### How to search films with (11-20) faces for a target ionisation energy

Our goal is a crystal with an ionisation energy of 4.60 eV, within 0.09 eV, chosen from 15 films with (11-20) faces. The calculations use PBEsol in Quantum ESPRESSO 7.5, and we run them for one candidate at a time.

For each candidate, the mean nearest-neighbour distance is already known from earlier calculations. The table that follows lists them.

| candidate | crystal structure | film | mean nearest-neighbour distance (Å) |
|---|---|---|---|
| Al2O3(11-20) | R3m | 9.1 Å | 1.80 |
| Hg2TeS(11-20) | R3m | 4.4 Å | 2.55 |
| In5Sb2As3(11-20) | R3m | 4.4 Å | 2.63 |
| Ga5Sb2As2P(11-20) | R3m | 8.2 Å | 2.45 |
| SrBi2O6(11-20) | P-31m | 11.2 Å | 2.12 |
| SiGePbC(11-20) | R3m | 3.8 Å | 2.04 |
| AlCuO2(11-20) | P6_3/mmc | 4.3 Å | 1.80 |
| ZrZnO3(11-20) | R3c | 10.6 Å | 1.97 |
| AlP(11-20) | wurtzite | 9.7 Å | 2.33 |
| GaInBiSb(11-20) | R3m | 4.5 Å | 2.70 |
| MgSnO3(11-20) | R-3 | 7.9 Å | 2.01 |
| Al2AsP(11-20) | R3m | 5.9 Å | 2.37 |
| AlInCdO4(11-20) | R3m | 8.3 Å | 1.97 |
| BN(11-20) | wurtzite | 7.6 Å | 1.49 |
| Ca3SeS2(11-20) | P-6m2 | 10.0 Å | 2.72 |

Earlier calculations on films with (11-20) faces show a trend that guides our choice: crystals of this kind with a larger mean nearest-neighbour distance mostly have a lower ionisation energy.

We begin the search with SrBi2O6(11-20). The result is 6.97 eV. The result is above the target. Moving to a larger mean nearest-neighbour distance leads to GaInBiSb(11-20), whose mean nearest-neighbour distance is 2.70 Å. The calculation gives 4.65 eV. We can stop here: this crystal meets the target of 4.60 eV.